**Ba2YNbO6 (Fm-3m): mean nearest-neighbour distance against biaxial strain in the (111) plane**

Runs with rev-vdW-DF2 in CP2K 2026.2 are used to find the biaxial strain in the (111) plane at which Ba2YNbO6 (Fm-3m) reaches a mean nearest-neighbour distance of 2.2116 Å. A deviation of up to 0.0010 Å is accepted. Runs are possible only at -2, -1, 0, +1 and +2 %.

We start at 0 %. The result is 2.2338 Å. The current value is too high. The next setting follows from physics, because stretching a crystal usually moves its atoms apart. We choose −2 %. It yields 2.2112 Å.

This is within the tolerance of the target, 2.2116 Å. The search ends here, after two runs. Interpolated, the point where the value equals 2.2116 Å lies near −1.96 %.